The search covers 14 lead-doped crystals and looks for a substitution energy of 0.51 eV, allowing 0.10 eV. Candidates are calculated singly with r2SCAN, using VASP 6.6.1. The following table gives the distance to the site's neighbours of the candidates, taken from calculations made earlier.

| candidate | crystal structure | defect | mean distance to neighbours (Å) |
|---|---|---|---|
| Cu2HgSnS4 | I-42m | Pb-doped, cell of 32 atoms | 2.580 |
| InAlN2 | P3m1 | Pb-doped, cell of 36 atoms | 2.269 |
| HfTa2Nb3N6 | Amm2 | Pb-doped, cell of 24 atoms | 2.452 |
| CdTe | zinc blende | Pb-doped, cell of 32 atoms | 3.105 |
| Zr2Ag | I4/mmm | Pb-doped, cell of 27 atoms | 3.183 |
| Ag2SiTe3 | Cmc2_1 | Pb-doped, cell of 36 atoms | 3.159 |
| PdSbS | P2_13 | Pb-doped, cell of 24 atoms | 2.718 |
| Al5Co2 | P6_3/mmc | Pb-doped, cell of 28 atoms | 2.697 |
| Rh2Bi | antifluorite | Pb-doped, cell of 24 atoms | 2.683 |
| MgCuP | Pnma | Pb-doped, cell of 24 atoms | 2.716 |
| In5As2P3 | Imm2 | Pb-doped, cell of 30 atoms | 2.748 |
| KGa3 | F222 | Pb-doped, cell of 24 atoms | 2.926 |
| AlGaInBSb4 | Cm | Pb-doped, cell of 32 atoms | 2.910 |
| MnGa2S4 | I-4 | Pb-doped, cell of 35 atoms | 2.668 |

For lead-doped crystals, a larger distance to the site's neighbours has mostly been found together with a lower substitution energy in earlier results. The search uses this to decide which candidate to calculate next.

Starting the search, Pb-doped Cu2HgSnS4 is calculated first and gives 0.79 eV.

This is too high, so the next candidate should have a larger distance to the site's neighbours. The choice is Pb-doped MnGa2S4, whose distance to the site's neighbours is 2.668 Å, and it gives 1.93 eV.

Contrary to the rule of thumb, Pb-doped MnGa2S4 lands further from the target, so the distance to the site's neighbours cannot be the only factor. The search goes on. Since the result lies above the target, a crystal with a larger distance to the site's neighbours is taken next: Pb-doped AlGaInBSb4, at 2.910 Å, which gives 0.99 eV.

A linear estimate based on the last two results points to a distance to the site's neighbours of about 3.034 Å, so Pb-doped CdTe, whose distance to the site's neighbours of 3.105 Å is nearest among those left, is calculated next. It gives 0.83 eV.

With the last result too high, Pb-doped Ag2SiTe3 is chosen next for its larger distance to the site's neighbours of 3.159 Å. Its calculation gives 0.51 eV.

Since the result lies within the tolerance around the target of 0.51 eV, this crystal is the one sought, and the search is complete.